At which pressure does the change in volume per atom of Al3Ga3AsP5 (P1) hit -1.61 %, within 0.10 %? We find out by running GFN1-xTB calculations in tblite 0.8.0. The choice is restricted to the settings we can actually run, which are 0.5, 1, 1.5 and 2 GPa.

At 1.5 GPa, the first result is -2.20 %.

This falls short of the target, but from one run the direction is unclear. A run at 1 GPa gives -1.54 %. Done. At 1 GPa the result is -1.54 %, close enough to -1.61 %, and it took two runs.